**The linear thermal expansion coefficient at 300 K of crystals of space group Pm-3m that contain fluorine: a search for a set value**

We search among 10 crystals of space group Pm-3m that contain fluorine for one with a linear thermal expansion coefficient at 300 K of 24.42 ×10⁻⁶/K. A difference of 0.80 ×10⁻⁶/K is allowed. Each candidate is calculated in turn with PBEsol in VASP.

We already have the shear modulus for all candidates from earlier calculations. They are listed below.

```
candidate  shear modulus (GPa)
Cs3RbF4                     12
Ba3PbF8                     25
Sr3CaF8                     36
Sr3PbF8                     31
Ca3PbF8                     35
RbK3F4                      17
CaCd3F8                     34
CdPb3F8                     25
Ca3CdF8                     39
KNa3F4                      25
```

The shear modulus helps us here. In earlier results for crystals of space group Pm-3m that contain fluorine, crystals with a higher shear modulus mostly had a smaller linear thermal expansion coefficient at 300 K.

The first candidate is RbK3F4. Its linear thermal expansion coefficient at 300 K comes out as 34.42 ×10⁻⁶/K.

This lies above the target. So we move to a higher shear modulus. CdPb3F8 has 25 GPa and gives 24.13 ×10⁻⁶/K.

We have found a match. CdPb3F8 gives 24.13 ×10⁻⁶/K.